This memo describes a search for the strain along [001] under uniaxial stress at which SiGe3O8 (C2/m) has an effective hole mass of 1.317 mₑ, within 0.002 mₑ. Each run is a calculation with rev-vdW-DF2 in VASP. Runs are possible at -2.4, -1.6, -0.8 and 0 % and at no other setting.

A first run at 0 % gives 1.310 mₑ. The starting setting sat at the edge of what is available, and the value it produced is too low. That leaves only settings on one side. Running −1.6 % next gives 1.353 mₑ.

With the target between the results at −1.6 % and 0 %, the run at −0.8 % comes next and gives 1.316 mₑ. This meets the tolerance, and no further runs are needed. An interpolation between the runs gives about −0.822 % as the setting for exactly 1.317 mₑ.